For FeBiI (Pmn2_1), a volume per atom of 23.482 Å³ is wanted, within 0.020 Å³. The strain along [001] under uniaxial stress that gives it is found from PBEsol calculations in VASP 6.6.1. Only the settings -2.25, -1.5, -0.75 and 0 % are available for runs.

At -0.75 %, a first value of 23.608 Å³ is obtained.

The present value is too high. The side to search is set by a known relation: stretching a crystal usually gives it more volume. Accordingly -2.25 % is used. It yields 23.447 Å³.

Between -2.25 % and -0.75 %, the target is crossed. Next, -1.5 % is chosen. The result is 23.528 Å³.

No setting meets the tolerance. The target of 23.482 Å³ lies between the results of -2.25 % and -1.5 %, which are neighbours among the available settings. Neither result is close enough. The nearest is obtained with -2.25 %, at 23.447 Å³. A straight line between the two results reaches the target at about -1.93 %.